Out of 13 crystals that contain strontium, which one comes to a minimum direct gap of 1.762 eV, within 0.100 eV? We check the candidates one after another with PBEsol in VASP. Previous calculations provide a starting point: the formation energy of each candidate, shown here.

| candidate | structure | formation energy (eV/atom) |
|---|---|---|
| BaSrTi2O6 | Imm2 | -3.244 |
| Ba2SrTi3O9 | Cmm2 | -3.238 |
| SrMg2N2 | P-3m1 | -0.815 |
| SrCaZrSnO6 | P4/mmm | -2.777 |
| Ba3SrTa2O9 | P6_3/mmc | -3.085 |
| Sr2HN | R-3m | -0.706 |
| BaSrHfTiO6 | P4_2/mmc | -3.350 |
| BaSrHf2O6 | Imm2 | -3.506 |
| SrPbI2F2 | R-3m | -2.229 |
| Sr2ScVO6 | I4/m | -3.088 |
| SrYbMg4Sb4 | P2/m | -0.734 |
| NaSrP | P4/nmm | -0.623 |
| SrClF | P6_3/mmc | -3.233 |

Previous results give us a rule of thumb for crystals that contain strontium. When their formation energy is higher, their minimum direct gap is mostly smaller, and this guides the choice.

The search begins with NaSrP, giving 0.297 eV. Since the value falls short, we look for a lower formation energy and choose SrPbI2F2, with -2.229 eV/atom. Its result is 2.992 eV. The result is above the target, so we turn to a crystal with a higher formation energy, namely SrMg2N2 (-0.815 eV/atom), which gives 1.808 eV. With this result, the search is over: this is the crystal we wanted, found after three runs.